Let us find, among 8 crystals of three elements, one whose Fermi velocity is 2.92 ×10⁵ m/s within 0.20 ×10⁵ m/s. We calculate the candidates one by one with RPBE in Elk 10.4.9. A relaxation with LDA provided the crystal structures for these calculations. Each candidate's mean atomic mass is known in advance and listed here.

```
candidate          mean atomic mass (u)
AuHgPd2 (Heusler)                   153
MnFePd (P3m1)                        72
GaSbN2 (P-4m2)                       55
AuPd2Bi (Heusler)                   155
MnFePt (P3m1)                       102
MnFeCo (P3m1)                        57
InAuPd2 (Heusler)                   131
MnFeNi (P3m1)                        56
```

This trend holds for crystals of three elements in earlier results: a higher mean atomic mass mostly comes with a higher Fermi velocity. It helps us decide which candidate to try. Starting with AuPd2Bi, we get 8.33 ×10⁵ m/s. Too high a result points to a lower mean atomic mass, and MnFeCo, at 57 u, is calculated next, yielding 2.95 ×10⁵ m/s. This crystal meets the target, and we have found it after two runs.